SiO2 (I-42d): setting the volume per atom with the pressure

The question here is at which pressure the volume per atom of SiO2 (I-42d) reaches 15.112 Å³, within 0.200 Å³. We answer it with PET-OMat-S calculations in UPET. The available settings are limited to 0, 2, 4 and 8 GPa.

We start at 0 GPa and get 15.578 Å³.

Our current value is too high, and pressure lowers the volume per atom. The search therefore moves to 2 GPa, which gives 14.408 Å³.

Neither 0 GPa nor 2 GPa, which are neighbours among the settings, gives a result within the tolerance, although the target of 15.112 Å³ lies between their results. The closest is 0 GPa, with 15.578 Å³. A straight line between the two points reaches the target at about 0.8 GPa.